Problem: at which biaxial strain in the (0001) plane does the mean nearest-neighbour distance of GaInS2 (R3m) reach 2.4559 Å, within 0.0020 Å? Calculations with PBE+D3(BJ) in VASP answer this. Runs can be carried out at -2, -1, 0, +1 and +2 % and at no other setting.

At 0 %, the first run yields 2.4415 Å.

The value so far is too low. Since stretching a crystal usually moves its atoms apart, the next run uses +2 %. It gives 2.4610 Å.

Since the target falls between the values at 0 % and +2 %, the run at +1 % comes next. The result is 2.4511 Å.

The search ends without a match. The neighbouring settings +1 % and +2 % give results on either side of 2.4559 Å, and both lie outside the tolerance. The nearer of the two is +1 % (2.4511 Å). Linear interpolation places the target at about +1.5 %.